Target: volume per atom of SiC (P3m1) equal to 10.44 Å³ within 0.02 Å³, varying strain along [11-20] under uniaxial stress. Method PBEsol, code unnamed. There are no runs outside -3, -1.5, 0, +1.5 and +3 %, so intermediate settings cannot be checked.

I began at 0 % and got 10.34 Å³. Current result: too low. Stretching a crystal usually gives it more volume, so the correction points one way, and +1.5 % is the next run. It gives 10.44 Å³. That is within the tolerance of the target, so the search stops here after two runs.